Among 9 crystals of space group Cm, we looked for one with a mean nearest-neighbour distance of 2.38 Å, within 0.03 Å. The mean nearest-neighbour distance was calculated with PBE in GPAW, candidate by candidate. For each candidate, the mean atomic mass was known in advance. The table gives it.

| candidate | mean atomic mass (u) |
|---|---|
| In4Se2SBr | 91 |
| Si2Ge4Sn3C | 71 |
| Ge4SnTe5 | 105 |
| TiNb5C5 | 52 |
| Si7Ge3C4 | 33 |
| Al4GaBAs6 | 53 |
| Mn2PI | 67 |
| HfTiSi8C10 | 29 |
| K6BiSbS8 | 51 |

For crystals of space group Cm, earlier data linked mean atomic mass and mean nearest-neighbour distance. A higher mean atomic mass mostly came with a larger mean nearest-neighbour distance. That guided which candidate we tried.

The search began with TiNb5C5, which gave 2.13 Å. That was too low. So a crystal with a higher mean atomic mass came next: Si2Ge4Sn3C, with 71 u. It gave 2.37 Å. With 2.37 Å, Si2Ge4Sn3C was close enough to 2.38 Å. The search used two runs.